Using r2SCAN+rVV10 in the unnamed code, we calculated the minimum direct gap of one candidate at a time, looking among 9 crystals that contain sulfur for a value of 0.698 eV within 0.100 eV.

We already had the mean atomic mass for all candidates, as shown in the table.

| candidate | structure | mean atomic mass (u) |
|---|---|---|
| H5C9SClO | P-1 | 11.6 |
| HgSO4 | F-43m | 49.4 |
| CS2 | Pa-3 | 25.4 |
| W4Te5S3 | Cm | 122.5 |
| HfSn3S8 | P-3m1 | 65.9 |
| PtSnS4 | C2/m | 73.7 |
| SnSO4 | Pnma | 35.8 |
| Pb3TeSeS | P3m1 | 143.4 |
| TiSiS4 | P-4m2 | 34.0 |

Among crystals that contain sulfur, earlier results showed that the minimum direct gap was mostly smaller where the mean atomic mass was higher. The search followed this trend. For the first candidate, H5C9SClO, the calculation gave 1.420 eV. The last value exceeded the target, so SnSO4, with its higher mean atomic mass of 35.8 u, was calculated next, giving 4.610 eV. For SnSO4, the result went the wrong way despite the rule of thumb. Clearly mean atomic mass was not all that mattered, and the search continued. Since the last result was too high, a candidate with a higher mean atomic mass was taken. For Pb3TeSeS (143.4 u), 0.741 eV was obtained. The value was close enough to 0.698 eV, and the search stopped with this crystal.